Search over share of In replaced by Al for a target formation energy of GaIn3TeSe3 (Cm)

The target was a formation energy of −0.434 eV/atom for GaIn3TeSe3 (Cm), with a tolerance of 0.006 eV/atom, and the setting to find was the share of In replaced by Al. All runs used PBE+D3(BJ) in VASP. Only the settings 0, 33.3, 66.7 and 100 % were available for runs, so I could not check anything in between.

The first run, at 66.7 %, gave −0.516 eV/atom. Too low, and one point was not enough to know the direction. A second run at 33.3 % gave −0.456 eV/atom. That moved in the right direction but fell short, so I went further, to 0 %, which gave −0.431 eV/atom. With that run inside the tolerance, the search was complete after three runs. If one interpolates between the runs, −0.434 eV/atom exactly would fall at about 4.0 %.